Finding a target minimum optical phonon frequency among crystals that contain germanium

Among 12 crystals that contain germanium, one with a minimum optical phonon frequency of 109 cm⁻¹, within 6 cm⁻¹, is sought. Calculations use r2SCAN in the unnamed code, for one candidate at a time. The known mean atomic mass of the candidates is as follows.

| candidate | structure | mean atomic mass (u) |
|---|---|---|
| Li2GeF6 | P321 | 22.28 |
| GeO2 | P4_12_12 | 34.88 |
| Si3Ge | R3m | 39.22 |
| Si4GeC3 | P-43m | 27.63 |
| SiGeO4 | I4_1md | 27.45 |
| SiGe2C3 | P3m1 | 34.90 |
| SiGe | P6_3mc | 50.36 |
| SiGe | P-6m2 | 50.36 |
| ZrSi3Ge2N8 | Cc | 30.91 |
| Si2GeSn3N8 | Cm | 42.64 |
| HfSi3Ge2N8 | Cc | 37.15 |
| SiGe2Pb3 | P3m1 | 132.49 |

Among crystals that contain germanium, earlier results link a higher mean atomic mass to a lower minimum optical phonon frequency in most cases. This guides the search. The first candidate is SiGeO4. Its minimum optical phonon frequency comes out at 199 cm⁻¹. This is too high. So a crystal with a higher mean atomic mass is next: SiGe (P6_3mc), with a mean atomic mass of 50.36 u. It gives 68 cm⁻¹. The last two results define a straight line. It meets the target at a mean atomic mass of about 43.19 u. Si2GeSn3N8, at 42.64 u, is nearest among those left. It yields 104 cm⁻¹. The crystal matches the target within the tolerance. The search ends.